# Finding the biaxial strain in the (001) plane at which Mg2TiO4 (P4_122) reaches a given mean nearest-neighbour distance

At what biaxial strain in the (001) plane does the mean nearest-neighbour distance of Mg2TiO4 (P4_122) reach 1.9267 Å, within 0.0010 Å? To be settled by LDA calculations in VASP 6.6.1. Possible settings for the runs: -4.5, -3, -1.5 and 0 % only.

Began at 0 % and got 1.9351 Å. The result is too high, and stretching a crystal usually moves its atoms apart. Moved to −1.5 % accordingly, which gives 1.9273 Å. Inside the tolerance, so search finished. Total: two runs.